We want the biaxial strain in its plane at which the electron affinity of GeSnSe4 (single layer) reaches 5.756 eV, within 0.008 eV. LDA calculations in GPAW with local orbitals answer this. PBE provides the relaxed structures. The calculations here start from them. Our data set gives results at 0, +0.8, +1.6 and +3.2 % only.

We start at +0.8 %. The result is 5.639 eV. This is below the target. We do not yet know the direction, so a second run at +1.6 % follows. It yields 5.677 eV. The last two runs give a linear estimate of about +3.26 %. We choose +3.2 %, the closest setting, and find 5.761 eV. This is close enough. We end the search here.